To find the biaxial strain in the (001) plane giving ScAlO3 (Pnma) a static permittivity of 20.11 (tolerance 0.08), a series of PBE calculations was run in VASP. Calculations are available only at the following settings: -2.4, -1.2, 0, +1.2 and +2.4 %.

Run 1 at -1.2 % gives 19.84. The value is too low, and the direction of change is not yet known, so a second run is made at +1.2 %, giving 20.63. A straight line through the last two runs reaches the target at about -0.4 %. The nearest available setting is 0 %, which gives 20.15. This meets the target of 20.11 within the tolerance, and the search stops here.